### Selecting from crystals of space group Pmc2_1 by transverse speed of sound

To find a transverse speed of sound of 2.965 km/s, within 0.050 km/s, among 14 crystals of space group Pmc2_1, we calculate the transverse speed of sound of single candidates in turn, with PET-OMAD-S in UPET.

For each candidate, the table lists the volume per atom from earlier calculations.

```json
[
  {"candidate": "Hf2SiC", "volume per atom (Å³)": 13.9},
  {"candidate": "InAlN2", "volume per atom (Å³)": 12.8},
  {"candidate": "PdPtSi2", "volume per atom (Å³)": 14.7},
  {"candidate": "PdRuGe2", "volume per atom (Å³)": 15.0},
  {"candidate": "Pd2SiGe", "volume per atom (Å³)": 15.2},
  {"candidate": "HfWO5", "volume per atom (Å³)": 16.9},
  {"candidate": "Zr2WMoSi4Ge4", "volume per atom (Å³)": 15.4},
  {"candidate": "ScInN2", "volume per atom (Å³)": 14.8},
  {"candidate": "GaAlSb2", "volume per atom (Å³)": 28.8},
  {"candidate": "ZrHfIn2", "volume per atom (Å³)": 22.1},
  {"candidate": "ZrPtSi2", "volume per atom (Å³)": 16.2},
  {"candidate": "PdPtSiGe", "volume per atom (Å³)": 15.3},
  {"candidate": "WSnO5", "volume per atom (Å³)": 15.8},
  {"candidate": "TiVGa5", "volume per atom (Å³)": 15.4}
]
```

For crystals of space group Pmc2_1, earlier results suggest that volume per atom and transverse speed of sound mostly move in opposite directions. A candidate with a larger volume per atom is therefore likely to have a lower transverse speed of sound, and we choose accordingly. Our first candidate, InAlN2, has a transverse speed of sound of 3.719 km/s. Too high, then, and so the next candidate should have a larger volume per atom. We take HfWO5 (16.9 Å³) and find 2.397 km/s. This is too low, so we turn to a crystal with a smaller volume per atom: Hf2SiC, whose volume per atom is 13.9 Å³. It gives 2.941 km/s. This value is within the tolerance, so this crystal is the one we wanted.